### A search over the share of Se replaced by S for a target band gap of GaSe (single layer)

For GaSe (single layer), I determine with PBE calculations in GPAW 26.7.0 the share of Se replaced by S at which the band gap comes to 2.07 eV within 0.03 eV. Only the settings 0, 33.3, 50, 83.3 and 100 % could be computed, so the answer has to be chosen from among them.

A first calculation at 83.3 % results in 2.25 eV. The value lies above the target. With only one point I cannot tell the direction, so I try 33.3 % next and obtain 1.99 eV. Drawing a straight line through the two most recent results, I place the target at about 49 %. The calculation at 50 %, the closest setting available, yields 2.07 eV. This matches the target of 2.07 eV within the tolerance, so I stopped the search after three runs.

The runs are summarized below in the order in which they were made.

| share replaced (%) | band gap (eV) |
|---|---|
| 83.3 | 2.25 |
| 33.3 | 1.99 |
| 50 | 2.07 |